**Finding the pressure that gives NaTaN2 (R-3m) a chosen volume per atom**

This search looks for the pressure at which the volume per atom of NaTaN2 (R-3m) equals 11.34 Å³, to within 0.04 Å³. All runs are done with r2SCAN in GPAW 26.7.0. The search is limited to the settings 0, 2.5, 5, 7.5 and 10 GPa, since runs are possible there and nowhere else.

At 0 GPa, the first value is 11.91 Å³. The current result is too high, and pressure lowers the volume per atom. The search therefore continues with 5 GPa, which gives 11.51 Å³. A straight line through the last two points crosses the target at about 7.1 GPa. Of the available settings, 7.5 GPa is nearest. It gives 11.34 Å³. This result is close enough to the target, so no further run is needed.